# The pressure that brings Ni2SbAs (P-6m2) to the wanted minimum optical phonon frequency

At what pressure does Ni2SbAs (P-6m2) reach a minimum optical phonon frequency of 140.41 cm⁻¹, to within 1.00 cm⁻¹? I run PBE calculations in SIESTA 5.4.2 to answer that. I can run the calculations at 0, 2, 4 and 8 GPa and at no other settings.

I start at 0 GPa and get 113.84 cm⁻¹.

A value below the target came from the very first run, which used an extreme setting. Only the settings on the opposite side are left, and 4 GPa is tried next, giving 125.72 cm⁻¹.

Going by a straight line through the last two points, the target lies at about 8.9 GPa. So I take 8 GPa, the nearest setting, which gives 140.35 cm⁻¹.

This meets the target 140.41 cm⁻¹ within the tolerance, so no further runs are needed.

Here are all of those runs in one table, in the order I made them.

```
pressure (GPa),min. optical phonon at Γ (cm⁻¹)
0,113.84
4,125.72
8,140.35
```